### Search over share of In replaced by Al for a wanted Debye temperature in ScIn3O6 (R3)

Goal: the share of In replaced by Al at which ScIn3O6 (R3) has a Debye temperature of 468 K, within 20 K. Calculations with PBEsol in the unnamed plane-wave code. Choice of setting is restricted to 0, 33.3, 66.7 and 100 %.

Beginning at 66.7 %: 682 K. Above target, direction unknown. Second run at 33.3 %: 540 K.

Moving further the same way, to 0 %: 462 K. This is within tolerance, and the search ends after three runs.